Calculations with PBEsol in VASP are used to answer one question: at which strain along [001] under uniaxial stress does La4LuSc3O12 (P-1) reach a volume per atom of 13.561 Å³, within 0.010 Å³? Not every setting can be computed. The runs are limited to -1, 0, +1 and +2 %.

We start at 0 %. The result is 13.440 Å³. Here the result is too low. Since stretching a crystal usually gives it more volume, we can tell where to look rather than guess. The next run uses +2 %, and it yields 13.560 Å³. The result lies within the tolerance, so no further runs are needed.